# Formation energy as a selection criterion for crystals that contain titanium

Among 10 crystals that contain titanium, which one has a formation energy of -0.62 eV/atom, to within 0.09 eV/atom? Candidates are calculated one after the other with MACE-MPA-0 in MACE.

For all candidates, the mean nearest-neighbour distance has already been calculated. The values are collected below.

| candidate | mean nearest-neighbour distance (Å) |
|---|---|
| TiPdGe (P-62m) | 2.58 |
| MgTiNi2Bi2 (R3m) | 2.61 |
| TiGe3O8 (Cmmm) | 1.91 |
| TiSnTe (P3m1) | 2.78 |
| TiTaSiC (R3m) | 2.28 |
| TiAl2PbO6 (P4/mmm) | 1.99 |
| Hf2TiGeO8 (P2) | 1.95 |
| TiAlCu2 (P4mm) | 2.58 |
| TiCo2RuSi8 (Pmm2) | 2.33 |
| HfTiPb2O6 (I4/m) | 2.14 |

For crystals that contain titanium, previous results indicate that the formation energy is mostly higher where the mean nearest-neighbour distance is larger. The next candidate is chosen on this basis.

Starting with Hf2TiGeO8, the result obtained is -3.07 eV/atom. Since the result falls short of the target, the next candidate should have a larger mean nearest-neighbour distance. MgTiNi2Bi2, at 2.61 Å, is selected and yields -0.24 eV/atom. As the result is too high, a candidate with a smaller mean nearest-neighbour distance is taken next. For TiPdGe (2.58 Å), the calculation gives -0.68 eV/atom. This crystal is therefore the one sought, and the search ends after three runs.